## Ba2SrTi3O9 (Cmmm): finding the pressure that gives a chosen lattice parameter b

The aim here is to find the pressure that gives Ba2SrTi3O9 (Cmmm) a lattice parameter b of 16.607 Å, within 0.020 Å. I ran the calculations with PBEsol in VASP 6.6.1. The settings are limited to 0, 5, 10 and 20 GPa, so any run has to use one of them.

The first run, at 0 GPa, gave 16.738 Å. The value so far is too high. Since pressure usually shortens the lattice parameters, I moved to 5 GPa, which gave 16.594 Å. Since this lies within the tolerance, no further runs were needed. The search took two runs in total.